This search looks for the biaxial strain in the (010) plane at which VW2MoS8 (Pmm2) has a volume per atom of 16.41 Å³, within 0.04 Å³. Each run uses GFN1-xTB in tblite 0.8.0. Runs are available only at -3, -2, -1 and 0 %.

The first run, at 0 %, gives 16.68 Å³.

The last result was too high. The next setting was chosen on the side indicated by a known effect. That effect is that stretching a crystal usually gives it more volume. With -1 %, the value is 16.39 Å³.

This value lies close enough to the target of 16.41 Å³. The search is complete.